## Selecting one of the crystals of space group I4/mmm that contain oxygen by its longitudinal speed of sound

Which of 13 crystals of space group I4/mmm that contain oxygen has a longitudinal speed of sound of 7.916 km/s, within 0.100 km/s? We calculate the longitudinal speed of sound with MACE-MPA-0 in MACE, one candidate at a time. Known in advance: the mean atomic mass of each candidate. Here it is:

```
candidate,mean atomic mass (u)
Ba2Hf2S5O,81
Ca4ZnO5,31
Na5In3O4,44
SrO2,40
Ti2N2O,28
Sr4As2O,74
Zr2N2O,45
Ba4HfTi2SnO12,57
Sr4Bi2O,112
Sr4Sb2O,87
Ba3Bi2O6,84
Ba4BiSb2AsO12,63
Na5Au3O4,64
```

Earlier results for crystals of space group I4/mmm that contain oxygen show that a higher mean atomic mass mostly goes with a lower longitudinal speed of sound. This guides the choice.

We start with Sr4As2O. The result is 4.442 km/s. This is too low. So the next crystal should have a lower mean atomic mass. We take Ti2N2O, with mean atomic mass 28 u. It gives 7.889 km/s. So the search ends with this crystal, close enough to 7.916 km/s.